Our question: which of 11 crystals of space group Cmmm has a Debye temperature of 304 K, within 10 K? We calculate the Debye temperature for one candidate at a time, with MACE-MPA-0 in MACE. From earlier calculations, we have the following values of mean nearest-neighbour distance.

| candidate | mean nearest-neighbour distance (Å) |
|---|---|
| CoCu2Ag | 2.6531 |
| Ca3ZnO4 | 2.3221 |
| HfSiO4 | 1.8483 |
| YCoNi4 | 2.4798 |
| CrIn2TeO8 | 1.9638 |
| Ti2Sn3O10 | 2.0017 |
| Co2NiCu | 2.4738 |
| SrPd3Pt2 | 2.7844 |
| MnPt5 | 2.7498 |
| LuTaO4 | 2.0265 |
| Ba2SrHf2TiO9 | 2.1911 |

We can use a trend seen in crystals of space group Cmmm. Those with a larger mean nearest-neighbour distance mostly have a lower Debye temperature.

Our first calculation is for HfSiO4. It gives 642 K. Since the value exceeds the target, the next candidate should have a larger mean nearest-neighbour distance. This is SrPd3Pt2, at 2.7844 Å, which yields 259 K. Draw a straight line through the last two results. It puts the target at a mean nearest-neighbour distance of about 2.6744 Å. Of the candidates left, CoCu2Ag comes nearest, at 2.6531 Å. It gives 324 K. Fit a straight line to the last two points. The target falls at a mean nearest-neighbour distance of roughly 2.6935 Å. We pick MnPt5 (2.7498 Å), the nearest one left. We get 274 K. After four runs, the search stops here. The results so far and the search rule point to a mean nearest-neighbour distance between 2.6531 Å and 2.7498 Å. None of the untried candidates has a value in that range. The closest result was that of CoCu2Ag, at 324 K.